The lattice parameter c of NiPtSi2 (P4mm) should come to 4.981 Å, within 0.003 Å. The question is which share of Si replaced by Ge achieves this. Runs with PBEsol in VASP 6.6.1 are used to find out. The search is limited to 0, 25, 50, 75 and 100 %. Runs cannot be made at any other setting.

At 50 %, the first calculation gives 4.958 Å. Too low so far. To find the direction, the next run is at 100 %. The result is 4.991 Å.

A linear estimate from the last two runs points to about 85 %. The closest setting that can be used is 75 %. The result there is 4.974 Å. 75 % and 100 % are neighbouring settings. The target of 4.981 Å lies between their results. Neither result is within the tolerance. The closest is 75 %, at 4.974 Å. A straight line between the two results reaches the target at about 85 %.